The question for CrS2 (CdI2 type) is at which biaxial strain in the (0001) plane its density reaches 3.873 g/cm³, within 0.005 g/cm³. I am answering it with rev-vdW-DF2 calculations in VASP 6.6.1. Runs are possible only at -0.8, 0, +0.8 and +1.6 %, so the answer has to come from these settings.

My first calculation was at 0 %. The result is 3.838 g/cm³. The value so far was too low. Since stretching a crystal usually lowers its density, I moved to -0.8 %, on the side this points to, and obtained 3.870 g/cm³. This meets the target within the tolerance, so I concluded the search after two runs.